Screening crystals that contain zirconium by elastic constant C13

Calculations with UPET, using PET-MAD-S 1.6, are performed candidate by candidate in order to find which of 9 crystals that contain zirconium has an elastic constant C13 of 79.46 GPa, within 6.00 GPa.

Earlier calculations give the mean nearest-neighbour distance of each candidate, as listed in the table below.

```
candidate            mean nearest-neighbour distance (Å)
Zr10AlGaSi6 (P-31m)                               2.7475
ZrBN2Cl (I-4m2)                                   1.7968
ZrNb4C2N3 (R3m)                                   2.2214
ZrHfGeN (R3m)                                     2.3926
ZrHf5 (P-6m2)                                     3.1448
ZrHfMo2N4 (P-6m2)                                 2.2041
ZrHf2C2N (P3m1)                                   2.2920
KZrPBr2 (P-6m2)                                   2.7474
ZrTa4C5 (R-3m)                                    2.2447
```

In earlier results for crystals that contain zirconium, the mean nearest-neighbour distances and elastic constants C13 have mostly moved in opposite directions, a larger mean nearest-neighbour distance usually meaning a lower elastic constant C13. The selection follows this pattern.

Starting with KZrPBr2, one obtains an elastic constant C13 of 15.64 GPa. As the result falls short of the target, the next candidate should have a smaller mean nearest-neighbour distance. ZrHf2C2N, with 2.2920 Å, yields 129.24 GPa. The two most recent results, taken as lying on a straight line, indicate a mean nearest-neighbour distance of approximately 2.4916 Å. ZrHfGeN, with 2.3926 Å, is closest to this and yields 108.20 GPa. No crystal meeting the target of 79.46 GPa was found. On the basis of the results and of the rule by which candidates were chosen, its mean nearest-neighbour distance ought to lie between 2.3926 Å and 2.7474 Å. None of the untried candidates falls there, and the closest result, that of ZrHfGeN, was 108.20 GPa.